Tuning the maximum zone-centre phonon frequency without LO shift of SnO2 (rutile) by biaxial strain in the (001) plane

The task is to find the biaxial strain in the (001) plane for which the maximum zone-centre phonon frequency without LO shift of SnO2 (rutile) equals 731.8 cm⁻¹, allowing 3.0 cm⁻¹. Runs are done with PBEsol+D3 in SIESTA 5.4.2. Calculations are limited to the settings -3, -2, -1 and 0 %.

First run at −3 %: 786.8 cm⁻¹. An end setting was used first and its value is too high. Only one side is left to search, and −1 % comes next, with 751.8 cm⁻¹.

From a linear estimate the target lies at about +0.1 %. The run at 0 %, as near as is available, gives 732.5 cm⁻¹. This is close enough to 731.8 cm⁻¹, so the search ends here, after three runs.